Which pressure gives SnS2 (P6_3mc) the wanted lattice parameter a

I looked for the pressure that brings the lattice parameter a of SnS2 (P6_3mc) to 3.59 Å, within 0.01 Å, using r2SCAN+rVV10 in VASP and trying one setting after another. Runs are possible only at 0, 2, 4, 6 and 8 GPa, so that is the set of settings to choose from.

To begin with I tried 0 GPa, which gave 3.66 Å. Since the value was too high and pressure usually shortens the lattice parameters, the sensible next step was 2 GPa. It gave 3.64 Å. This was in the right direction but still short, so I continued to 6 GPa and got 3.59 Å. Since this lies within the tolerance, the search was complete after three runs.